## Finding the biaxial strain in the (11-20) plane that gives Sn3N4 (P6_3/m) the wanted in-plane stress

At which biaxial strain in the (11-20) plane does the in-plane stress of Sn3N4 (P6_3/m) come to -3.32 GPa, within 0.30 GPa? We answer this with PBE calculations in VASP. We can only run the calculation at -2, -1, +1 and +2 %.

To begin with, we calculate at +2 % and get 3.08 GPa.
So far the result is too high. We know that more stretching needs more tensile stress, and that points the search toward +1 %. The run with +1 % gave 1.60 GPa.
A linear estimate based on the last two runs gives about -2.3 %. The closest available choice is -2 %, which yields -3.41 GPa.
This is close enough to the target of -3.32 GPa, and the search ends after three runs.

For reference, here are all the runs described above, in the order we made them.

```
strain (%)  in-plane stress (GPa)
2                            3.08
1                            1.60
-2                          -3.41
```